## Mean nearest-neighbour distance of Sr2TiSnO6 (Fm-3m) as a function of strain along [110] under uniaxial stress, and where it meets the target

Using PET-OMat-S in UPET, I looked for the strain along [110] under uniaxial stress that brings the mean nearest-neighbour distance of Sr2TiSnO6 (Fm-3m) to 2.146 Å, to within 0.001 Å. Keep in mind that we can run it at -2.4, -1.6, -0.8 and 0 %, and at no other setting.

The first setting tried was -1.6 %, and it gave 2.138 Å. Up to now the value is too low. It is known that stretching a crystal usually moves its atoms apart. Following that, the search moves on to -0.8 %, where the result is 2.146 Å. This result is close enough to 2.146 Å, so no further runs are needed. The search took two runs in total.